Which of 10 crystals of space group Pmm2 has a shear modulus of 71.70 GPa, within 7.00 GPa? The shear modulus is calculated for one candidate at a time with PET-OMAD-S in UPET 0.3.1.

Listed below is the mean nearest-neighbour distance for each candidate, as found in earlier calculations.

```
candidate    mean nearest-neighbour distance (Å)
HfTiSiGe                                    2.62
Au6GeSn                                     2.87
Ge5Sn7                                      2.65
TiCu6Mo                                     2.52
Ta5NbN6                                     2.21
Al3Ga3P5N                                   2.28
NbVN2                                       2.11
GaInSbAs                                    2.58
Ti3NbSi2Ge2                                 2.66
Ge5C7                                       1.85
```

In earlier results for crystals of space group Pmm2, those with a larger mean nearest-neighbour distance were mostly the ones with a lower shear modulus. This is used to pick the next candidate.

Starting with Ta5NbN6, the calculation gives 199.00 GPa. With the value above the target, Au6GeSn is tried next for its larger mean nearest-neighbour distance of 2.87 Å. The result is 18.92 GPa. The last two results, joined by a straight line, point to a mean nearest-neighbour distance of about 2.68 Å. Taking Ti3NbSi2Ge2 (2.66 Å), the closest remaining, gives 73.19 GPa. The target of 71.70 GPa is met within the tolerance by this crystal, and no further candidates are needed.